The aim was to find the biaxial strain in the (001) plane at which V5SiB2 (I4/mcm) attained a volume per atom of 11.004 Å³ within 0.030 Å³. Calculations were performed with PBEsol in GPAW. Only the settings -2, -1, 0, +1 and +2 % were available for the calculations.

The starting point was -2 %, with a result of 10.688 Å³.

It is known that stretching a crystal usually gives it more volume. As the current value was too low, -1 % was tried next and yielded 10.839 Å³.

A straight line through the last two runs reached the target at about +0.1 %. The nearest available setting, 0 %, gave 10.995 Å³.

The target of 11.004 Å³ was thus met within the tolerance, and no further runs were made.